**Finding a target band gap among crystals that contain indium**

Sought here is a crystal among 12 crystals that contain indium with a band gap of 1.020 eV, within 0.040 eV. Values come from PBE+D3(BJ) in VASP 6.6.1, one candidate at a time. Geometries come from an earlier relaxation with PBE.

The table below lists the mean atomic mass of each candidate, which is already known.

| candidate | mean atomic mass (u) |
|---|---|
| GaInCdO4 (R3m) | 52 |
| LiInO2 (I4_1/amd) | 38 |
| ZnIn4CdO8 (F-43m) | 55 |
| AlIn3P4 (Amm2) | 62 |
| AlGaIn2Sb4 (P3m1) | 102 |
| In2AsP (P3m1) | 84 |
| Ga4InAs5 (Imm2) | 77 |
| AlIn3As2P2 (Amm2) | 73 |
| InAu2Sb (P2_1/m) | 158 |
| Ga2In3As2P3 (Cm) | 73 |
| In2Ge2O7 (Fd-3m) | 44 |
| In3SbAs2 (Pm) | 103 |

Among crystals that contain indium, earlier results show that a higher mean atomic mass mostly goes with a smaller band gap, and the choice follows this.

A first calculation, for AlIn3P4, returns 0.927 eV. Too low. Turning to a lower mean atomic mass, the next candidate is ZnIn4CdO8 (55 u), which gives 1.032 eV. That matches the target of 1.020 eV, so this is the crystal the search was looking for. Total: two runs.